We determine the share of Zr replaced by Ti for which the mean nearest-neighbour distance of ZrRe2 (P6_3/mmc) comes to 2.693 Å, within 0.004 Å, by a sequence of calculations with PET-OMat-S in UPET 0.3.1. At settings other than 0, 25, 50, 75 and 100 %, no runs could be done.

The calculation at 75 % serves as a starting point and gives 2.709 Å. The result exceeds the target, and one run alone does not show which way the setting should change. A second run at 25 % gives 2.746 Å. A straight line through the last two runs reaches the target at about 97 %. The nearest available setting is 100 %, which gives 2.695 Å. This result is close enough to the target of 2.693 Å, so the search stops here, after three runs in total.